Calculations with PBEsol in VASP 6.6.1 are used to find the share of Zr replaced by Hf at which the band gap of La4Zr3O12 (R-3) matches 4.251 eV, with a tolerance of 0.020 eV. Runs were possible at 0, 33.3, 66.7 and 100 % only, and the discussion below is confined to these settings.

At 66.7 %, the initial calculation yields a value of 4.070 eV. The value lies below the target. To establish the direction of the dependence, the calculation is repeated at 0 %, where the result is 3.938 eV. Since the change went the wrong way, the setting is moved to the opposite side, to 100 %. The result there is 4.253 eV. This lies within the tolerance, and the search therefore ends after three runs.